Among 11 crystals of space group P-4m2, a crystal with a minimum optical phonon frequency of 87.48 cm⁻¹, within 6.00 cm⁻¹, is sought. Candidates are calculated one after another with r2SCAN, using VASP.

The bulk modulus of each candidate is known from earlier calculations and is listed below.

\begin{tabular}{lr}
\hline
candidate & bulk modulus (GPa) \\
\hline
GaAlAs2 & 74.6 \\
CsKCdSe2 & 26.2 \\
In2PN & 93.8 \\
GaAlN2 & 201.3 \\
AlInBi2 & 40.0 \\
GaBAs2 & 99.5 \\
In3AuP2Te2 & 57.1 \\
CdHgS2 & 59.7 \\
HgCdTe2 & 40.4 \\
Cd2TeSe & 45.8 \\
GaBP2 & 119.5 \\
\hline
\end{tabular}

Earlier results show a trend for crystals of space group P-4m2: those with a higher bulk modulus mostly have a higher minimum optical phonon frequency. Candidates are chosen with this in mind.

1. For CsKCdSe2, the first candidate, the result is 48.67 cm⁻¹.
2. The result lies below the target. Moving to a higher bulk modulus, the next candidate is In3AuP2Te2 (57.1 GPa), which gives 12.94 cm⁻¹.
3. The value for In3AuP2Te2 lies further from the target than before, although the rule of thumb suggested otherwise. Factors other than the bulk modulus therefore play a role. The search is continued. Since the value falls short of the target, the next candidate should have a higher bulk modulus. The calculation for GaBAs2, whose bulk modulus is 99.5 GPa, gives 123.96 cm⁻¹.
4. Joining the last two results by a straight line places the target near a bulk modulus of 85.6 GPa. Among the candidates left, In2PN (93.8 GPa) is the closest, and its calculation yields 89.44 cm⁻¹.

This satisfies the tolerance, so the crystal is the one sought. The search required four runs in total.